Which pressure gives NaScO2 (R-3m) a mean nearest-neighbour distance of 2.180 Å? We accept any result within 0.002 Å. To find out, we run PBEsol calculations in VASP 6.6.1. Keep in mind that only a few settings are available. They are 0, 2, 4 and 8 GPa.

The first run is at 0 GPa. It gives 2.201 Å.
The current value is too high. Here the physics helps, since pressure usually brings the atoms closer together. The next setting is therefore 2 GPa. It gives 2.190 Å.
Draw a straight line through the last two runs. It reaches the target at about 3.8 GPa. The nearest available setting is 4 GPa, which gives 2.180 Å.
This value lies within the tolerance. The search ends after three runs.

The table below lists every run described above, in the order in which it was made.

| pressure (GPa) | mean nearest-neighbour distance (Å) |
|---|---|
| 0 | 2.201 |
| 2 | 2.190 |
| 4 | 2.180 |